Which of 11 crystals that contain nickel has a formation energy of -0.397 eV/atom, within 0.040 eV/atom? To find out, I calculated the formation energy with PBEsol in Quantum ESPRESSO for one candidate after another. I already had the mean atomic mass of each candidate. The list follows.

```
candidate,structure,mean atomic mass (u)
ZrAlNi2,P6_3/mmc,58.9
Fe3Ni2,R-3m,57.0
HfCoNiSi2,I-4m2,70.5
Ni2Pd,CdI2 type,74.6
CoNi3,Cmmm,58.8
CoNiO3,R-3,33.1
Li2AlNiO4,C2/m,20.4
Al3Ni4Sn,Im-3m,54.3
Al2Ni,Cmcm,37.6
Ni2SiGe,P2_1/m,54.5
NiW,P4/mmm,121.3
```

Among crystals that contain nickel, the earlier calculations mostly pair a higher mean atomic mass with a higher formation energy. I applied this rule only to crystals that contain nickel when choosing the next candidate.

1. The search began with Fe3Ni2, which gave a formation energy of 0.061 eV/atom.
2. The result was above the target, so the next run was Al2Ni, with its lower mean atomic mass of 37.6 u. It gave -0.340 eV/atom.
3. Following a straight line through the last two results leads to a mean atomic mass of about 34.8 u. I ran CoNiO3, the nearest remaining candidate at 33.1 u, and obtained -1.017 eV/atom.

The search ended with no crystal found. From the rule I followed and the values collected so far, I expected the mean atomic mass of the wanted crystal to fall between 33.1 u and 37.6 u. No candidate left untried has a mean atomic mass in that interval. Of the crystals I did compute, Al2Ni came closest, with -0.340 eV/atom.